## Finding the biaxial strain in the (010) plane that gives GaInO3 (C2/m) a wanted minimum direct gap

The aim is to find the biaxial strain in the (010) plane at which GaInO3 (C2/m) has a minimum direct gap of 3.42 eV, to within 0.02 eV. Runs are made with HSE06@PBE in GPAW. Structural relaxation was done first, with PBEsol, and the calculations here were run on the resulting structures. Possible runs are restricted to the settings 0, +1.5, +3 and +4.5 %.

We start at +4.5 % and obtain 2.95 eV.

First run: extreme setting, value too low. Only the settings on one side remain, so +3 % comes next. Result: 3.16 eV.

Drawing a straight line through the last two points puts the target near +1.1 %. We run at +1.5 %, the closest setting, and get 3.33 eV.

The change went the right way, so we go on to 0 %. The result is 3.42 eV.

Since this lies within the tolerance, the setting is accepted and the search ends.